### Finding the biaxial strain in the plane normal to [001] that gives SnSe2 (2H-MoS2 type) a chosen pressure

For SnSe2 (2H-MoS2 type), we look for the biaxial strain in the plane normal to [001] at which the pressure equals 1.2 GPa within 0.3 GPa. Each run uses PBE+D3(BJ) in the unnamed plane-wave code. We can run the calculation only at -4.92, -1.24, +3.36 and +3.68 %.

At +3.36 %, the starting point, the calculation yields -2.1 GPa.

The value so far is too low. Since stretching a crystal lowers the pressure in it, the next run moves to -1.24 %, which gives 1.0 GPa.

With this value inside the tolerance, the search stops. It takes two runs in all.